Among 13 sulfur-doped crystals, we look for one with a substitution energy of 2.074 eV, within 0.100 eV. Each candidate is calculated in turn with r2SCAN in the unnamed code. For each candidate, the change in volume per atom is already known from previous calculations:

\begin{tabular}{lrrr}
\hline
candidate & crystal structure & defect & change in volume (\%) \\
\hline
Pt3Te4 & R-3m & S-doped, cell of 28 atoms & -1.20 \\
AlAgO2 & R-3m & S-doped, cell of 52 atoms & 2.55 \\
TiC & rock salt & S-doped, cell of 54 atoms & 1.73 \\
Ba2IrO4 & I4/mmm & S-doped, cell of 35 atoms & 3.08 \\
Ga7Sb6As & R3m & S-doped, cell of 42 atoms & -0.66 \\
Sr3V2O8 & R-3m & S-doped, cell of 52 atoms & 2.82 \\
In2Ni3Se2 & R-3m & S-doped, cell of 28 atoms & -0.75 \\
Sc4AlN5 & I4/m & S-doped, cell of 30 atoms & 3.70 \\
ThSeO & P4/nmm & S-doped, cell of 24 atoms & -0.82 \\
AuSnSb & P2\_13 & S-doped, cell of 24 atoms & -1.14 \\
SrBi2O6 & P-31m & S-doped, cell of 27 atoms & 3.30 \\
CdSe & rock salt & S-doped, cell of 54 atoms & -0.41 \\
Cu2ZnSnSe4 & I-4 & S-doped, cell of 40 atoms & -0.79 \\
\hline
\end{tabular}

The choice of candidate follows a pattern seen earlier for sulfur-doped crystals. Where the change in volume per atom is larger, the substitution energy is mostly higher as well. First comes S-doped AuSnSb, whose substitution energy is -0.243 eV. The result is below the target. We turn to S-doped TiC, whose change in volume per atom is larger at 1.73 %, and obtain -0.423 eV. Against the rule of thumb, S-doped TiC lies further from the target. Other factors than the change in volume per atom play a part, and we go on. To raise the result, we choose S-doped SrBi2O6, whose change in volume per atom of 3.30 % is larger. The calculation gives 1.981 eV. This result lies within the tolerance, which identifies the crystal being searched for.